# Exercise: matching a band gap within a set of crystals of four elements

We are given 8 crystals of four elements and need one with a band gap of 2.28 eV, to within 0.05 eV. Candidates are calculated one by one using TPSSh in VASP. The crystal structures used here had previously been relaxed with HSE06.

The table gives the known mean atomic mass of the candidates.

| candidate | mean atomic mass (u) |
|---|---|
| Mg2ZnCdTe4 (Cm) | 92.1 |
| AlGaAg2O4 (P-6m2) | 47.1 |
| InCdAgSe3 (Cc) | 95.3 |
| Cu2ZnSnS4 (I-4) | 54.9 |
| MgAg2SnSe4 (I-42m) | 84.3 |
| InGaZnO4 (R3m) | 44.8 |
| AlGaAg2O4 (P-3m1) | 47.1 |
| Ba2LaRuO6 (P-1) | 61.1 |

Here we rely on earlier results for crystals of four elements, in which a higher mean atomic mass mostly goes together with a smaller band gap.

The first candidate is AlGaAg2O4 (P-3m1), whose band gap comes out as 1.93 eV. To bring the value up, the next candidate has a lower mean atomic mass: InGaZnO4 (44.8 u). It returns 2.30 eV. With this crystal the search ends after two runs.